Search over biaxial strain in the (001) plane for a target band gap in NaLiIn4Ag2S8 (C2)

The question is at which biaxial strain in the (001) plane the band gap of NaLiIn4Ag2S8 (C2) reaches 1.615 eV, within 0.010 eV. Calculations with r2SCAN in the unnamed code answer it. Runs are available only at 0, +1.5, +3 and +4.5 %.

The first setting is 0 %. It gives 1.635 eV. The starting setting was the most extreme one available. Its value exceeded the target. Settings on the far side do not exist, so the search moved the other way. With +3 %, the value is 1.544 eV. The runs at 0 % and +3 % lie on either side of the target. The next setting, +1.5 %, lies between them. The result is 1.610 eV. This is within the tolerance of the target, so the search stops. Between the runs, interpolation gives about +1.20 % for exactly 1.615 eV.

The following table gives every run from the text above. The rows follow the order of the runs.

```
strain (%)	band gap (eV)
0	1.635
3	1.544
1.5	1.610
```